# Finding the share of Nb replaced by Zr that gives Nb2W2Mo (Cm) the wanted lattice parameter a

We look for the share of Nb replaced by Zr that gives Nb2W2Mo (Cm) a lattice parameter a of 10.0890 Å, within 0.0040 Å, using PBEsol calculations in VASP. You may choose from 0, 10, 16.67 and 25 %, and no other settings are possible.

A first calculation at 10 % yields 10.1091 Å. At this point the result is too high, but one run cannot show the direction. A second run at 16.67 % yields 10.1448 Å. Since the last step went the wrong way, we go to 0 % instead and obtain 10.0886 Å. The target of 10.0890 Å is now met within the tolerance, and the search is complete. For exactly 10.0890 Å, interpolation between the runs gives a setting of about 0.20 %.

In the table that follows, the runs described above are given in the same order as they were run.

```
share replaced (%),a (Å)
10,10.1091
16.67,10.1448
0,10.0886
```